**Searching crystals of space group P4/nmm that contain oxygen for a wanted value of density**

The target was a density of 4.494 g/cm³, with a tolerance of 0.200 g/cm³, and the candidates were 15 crystals of space group P4/nmm that contain oxygen. Each run used PBE in the unnamed plane-wave code and covered a single candidate.

The mean atomic mass of each candidate was already known and was listed in the table below.

| candidate | mean atomic mass (u) |
|---|---|
| BeCdO2 | 38 |
| Te2O | 90 |
| Bi3O | 161 |
| In2Te2O | 100 |
| CdO3 | 40 |
| MnSiO | 33 |
| La2Ta2O | 131 |
| LaNbO | 83 |
| Sr4Ta2O | 104 |
| InCuO | 65 |
| BiOF | 81 |
| SnO | 67 |
| Bi2Te2O | 138 |
| Sr3RuO | 76 |
| SnPb2O3 | 97 |

For crystals of space group P4/nmm that contain oxygen, earlier results indicated that a higher mean atomic mass mostly went with a higher density. We used this to choose among the candidates. A first run was made for MnSiO, giving 3.998 g/cm³. The value lay below the target, so the search moved to a higher mean atomic mass. For CdO3, with 40 u, the calculation gave 4.543 g/cm³. With the value inside the tolerance around the target of 4.494 g/cm³, this crystal was the answer, found after two runs.